At which pressure does the volume per atom of Co2RuSi6 (Immm) reach 13.236 Å³, give or take 0.030 Å³? Calculations with PBEsol in the unnamed plane-wave code can answer that. Runs are possible at 0, 2.5, 5, 7.5 and 10 GPa, and at no other settings.

At 10 GPa, the first calculation comes out at 12.628 Å³. With the current value too low, we can use a simple physical fact. Pressure lowers the volume per atom. Following this, the search moves to 5 GPa and obtains 12.918 Å³. A straight line through the last two runs reaches the target at about −0.5 GPa. The nearest available setting is 0 GPa, which gives 13.238 Å³. This is close enough to the target of 13.236 Å³, and the search stops.